Identifying, among crystals of space group P6/mmm that contain germanium, a crystal with the required mean nearest-neighbour distance

There are 14 crystals of space group P6/mmm that contain germanium to choose from, and the aim is a mean nearest-neighbour distance of 2.47 Å, within 0.01 Å. Each candidate's mean nearest-neighbour distance is computed separately at the PET-OMat-S level in UPET 0.3.1.

The table below gives the mean atomic mass of each candidate, which is known in advance.

| candidate | mean atomic mass (u) |
|---|---|
| La2Zn3Ni4Ge3 | 77.22 |
| MgCo6Ge6 | 62.59 |
| ScMn6Ge2Sn4 | 76.51 |
| LaYGe4 | 86.39 |
| TiCo6Ge6 | 64.40 |
| CuGe | 68.09 |
| HfMn6Ge6 | 72.61 |
| NiGe | 65.66 |
| Fe3Ge2Pb | 86.67 |
| HfCo6Ge6 | 74.45 |
| LaPd2Ge3 | 94.94 |
| HfFe6Ge6 | 73.03 |
| MgMn6Ge6 | 60.75 |
| ZrFe6Ge6 | 66.31 |

Which candidate to try is decided with reference to crystals of space group P6/mmm that contain germanium, for which earlier work shows that a higher mean atomic mass is mostly accompanied by a larger mean nearest-neighbour distance.

First in line is MgCo6Ge6, with a calculated mean nearest-neighbour distance of 2.45 Å.

The next candidate, TiCo6Ge6, has a higher mean atomic mass, namely 64.40 u, since the last result was too low. Its value is 2.45 Å.

As the result falls short of the target, the next candidate should have a higher mean atomic mass. ZrFe6Ge6, with 66.31 u, yields 2.52 Å.

The next candidate, NiGe, has a lower mean atomic mass, namely 65.66 u, since the last result was too high. Its value is 2.46 Å.

The result agrees with the target of 2.47 Å to within the tolerance, so this crystal is the one required.